**Finding the right biaxial strain in the (100) plane for a target mean nearest-neighbour distance of GaB2P3 (Cmc2_1)**

The question here: at what biaxial strain in the (100) plane does the mean nearest-neighbour distance of GaB2P3 (Cmc2_1) reach 2.062 Å, within 0.002 Å? We answer it with PBE calculations in VASP 6.6.1. Keep in mind that the runs are limited to -1.2, 0, +1.2 and +2.4 %.

Starting at 0 %, we obtain 2.034 Å.

So far the result is too low. We know that stretching a crystal usually moves its atoms apart. That points us to +1.2 %, and this run gives 2.048 Å.

Drawing a straight line through the last two results, we expect the target at about +2.4 %. At +2.4 %, the nearest setting we can use, the result is 2.063 Å.

That meets the target, so we stop after three runs.